Among crystals of space group Imm2, one crystal with the wanted maximum zone-centre phonon frequency without LO shift

Calculations with MACE-MPA-0 in MACE are used to identify which of 8 crystals of space group Imm2 reaches a maximum zone-centre phonon frequency without LO shift of 505.08 cm⁻¹, within 10.00 cm⁻¹. The candidates are treated one at a time.

The table below lists the candidates together with their volume per atom, as obtained in earlier calculations.

| candidate | volume per atom (Å³) |
|---|---|
| Rb2La2Sb2O | 32.33 |
| Zn2Hg2PbS5 | 25.07 |
| HfTiCrN3 | 10.01 |
| ScTaV2Re2 | 16.26 |
| TiNbVN3 | 9.69 |
| TaReTe2S2 | 23.27 |
| BaZrAl2O6 | 11.33 |
| Hf3MoN2 | 14.78 |

The choice of candidates is guided by a trend seen in earlier results for crystals of space group Imm2, in which a larger volume per atom is mostly accompanied by a lower maximum zone-centre phonon frequency without LO shift.

1. Beginning with TaReTe2S2, the maximum zone-centre phonon frequency without LO shift is found to be 369.26 cm⁻¹.
2. With the value below the target, ScTaV2Re2 is chosen for its smaller volume per atom of 16.26 Å³. Its result is 265.19 cm⁻¹.
3. Despite its volume per atom, ScTaV2Re2 leaves the value further from the target than before. The guide is imperfect, and the search goes on from here. Since the value is too low, the next candidate should have a smaller volume per atom. TiNbVN3, with 9.69 Å³, gives 537.36 cm⁻¹.
4. A linear estimate from the last two results gives a volume per atom of about 10.47 Å³. HfTiCrN3 is nearest among those left. Its volume per atom is 10.01 Å³, and it gives 502.02 cm⁻¹.

The result identifies this crystal as the one sought, which concludes the search.